**Which strain along [1-100] under uniaxial stress brings ZrS2 (CdI2 type) to the target volume per atom?**

We want the strain along [1-100] under uniaxial stress that brings the volume per atom of ZrS2 (CdI2 type) to 22.78 Å³, allowing 0.01 Å³ either way. Calculations with PET-MAD-S 1.6+D3(BJ) in UPET 0.3.1 settle this. The settings we can compute are limited to 0, +0.5, +1 and +1.5 %.

To begin with, we calculate at 0 % and get 22.71 Å³. So far the result is too low. We know that stretching a crystal usually gives it more volume, and that points the search toward +0.5 %. The run with +0.5 % gave 22.78 Å³. That is within the tolerance, so the search stops here.